The question is at which pressure the volume per atom of NbNO (I4_1md) reaches 12.779 Å³, within 0.050 Å³. Calculations with PBE in VASP 6.6.1 provide the answer. Only the settings 0, 4, 8 and 16 GPa can be examined, as the runs are restricted to these values.

At 16 GPa, the initial run yields 12.288 Å³.
It is known that pressure lowers the volume per atom. As the result so far was too low, the search continued with 8 GPa, yielding 12.795 Å³.
This is close enough to the target of 12.779 Å³, and the search ended after two runs.